Search over thickness of a film with (010) faces for a target density of states near the Fermi level of ScCu (Cmcm)

The target was a density of states near the Fermi level of 1.14 states/eV per atom, within 0.01 states/eV per atom, for ScCu (Cmcm), to be reached by choosing the thickness of a film with (010) faces. The calculations were done with PBE in CP2K. Before these calculations, all structures were relaxed with PBEsol. Runs were possible only at 4.9, 9.9, 14.8 and 19.8 Å.

The first calculation was done at 19.8 Å and gave 0.88 states/eV per atom. Starting from an extreme setting gave a value that was too low. With every remaining setting on one side, 9.9 Å was tried next, and the result was 0.91 states/eV per atom.

Still short of the target, the search went further in the same direction, to 4.9 Å. The value there was 1.14 states/eV per atom. That value was close enough to 1.14 states/eV per atom, and the search stopped there, having taken three runs.